Finding the strain along [100] under uniaxial stress that gives AlGaSbAs (Pmm2) a chosen density

The strain along [100] under uniaxial stress is varied until the density of AlGaSbAs (Pmm2), calculated with PBE in VASP, lies within 0.005 g/cm³ of 4.568 g/cm³. Calculations are available only at -2, -1, 0, +1 and +2 %.

At −2 %, the first run gives 4.595 g/cm³. The value so far is too high. Since stretching a crystal usually lowers its density, the next setting is 0 %, which gives 4.545 g/cm³.

A straight line through the last two runs reaches the target at about −0.9 %. The nearest available setting, −1 %, gives 4.569 g/cm³. This meets the target of 4.568 g/cm³ within the tolerance after three runs.